Our task is to find the strain along [010] under uniaxial stress at which NiPtSi2 (Pmc2_1) has a mean nearest-neighbour distance of 2.3221 Å, within 0.0007 Å. We shall do this by running r2SCAN calculations in VASP 6.6.1. Runs are possible at 0, +1.2, +2.4 and +3.6 %, and at no other settings in between or beyond these.

The first run, at 0 %, gives 2.3168 Å. At the moment the value is too low. It helps to recall that stretching a crystal usually moves its atoms apart. Following this, we choose +2.4 %, and the result is 2.3270 Å. A straight line through the last two runs reaches the target at about +1.2 %. The nearest setting available is +1.2 %, which gives 2.3223 Å. That falls within the tolerance, and the search is complete.